For HfSe2 (R-3m), we search for the biaxial strain in the (0001) plane that gives a volume per atom of 26.76 Å³ within 0.10 Å³. The runs use SCAN+rVV10 in VASP. Calculations are available only at -3, -1.5, 0, +1.5 and +3 %.

The first run, at −1.5 %, gives 25.13 Å³. So far the value is too low. The next setting is +1.5 %, chosen because stretching a crystal usually gives it more volume. It gives 26.25 Å³.

A straight line through the last two runs reaches the target at about +2.9 %. The nearest available setting is +3 %. It gives 26.81 Å³. It matches the target of 26.76 Å³ within the tolerance. No further runs are needed.